We are given 10 crystals of space group Fd-3m and need one with a Young's modulus of 165.0 GPa, to within 7.0 GPa. Candidates are calculated one by one using MACE-MPA-0 in MACE 0.3.16.

Earlier calculations give the following values of volume per atom for the candidates.

| candidate | volume per atom (Å³) |
|---|---|
| NiIr | 13.010 |
| Sc2Sn2O7 | 12.102 |
| Zr3N4 | 13.798 |
| SnS2 | 23.846 |
| Lu2Sn2O7 | 12.535 |
| Ta2Ge2O7 | 13.207 |
| Sn2Sb2O7 | 13.589 |
| Ta2Hg2O7 | 13.576 |
| Si3N4 | 8.516 |
| Sn3N4 | 13.269 |

To guide the choice, we use a trend from earlier results for crystals of space group Fd-3m: those with a larger volume per atom mostly have a lower Young's modulus.

Starting with Si3N4, the calculation gives a Young's modulus of 646.3 GPa.

To bring the result down, the search picks a crystal with a larger volume per atom: SnS2 (23.846 Å³). It gives 65.4 GPa.

Too low, then. Next is Zr3N4, whose volume per atom of 13.798 Å³ is smaller, and it yields 164.4 GPa.

That result matches the target of 165.0 GPa, and the search stops after three runs.